The aim is to find the biaxial strain in the (001) plane at which Hf5GeN8 (I-4) has a strain normal to the plane of -0.37 %, to within 0.10 %. I use PET-OMat-S in UPET. The settings I can compute are limited to -2, -1, +1 and +2 %.

Run one, at -1 %: 0.39 %. So far the result is too high. Because a crystal that is stretched in a plane usually gets thinner across it, the next run used +1 %. It gives -0.31 %. This meets the target within the tolerance, which ends the search after two runs.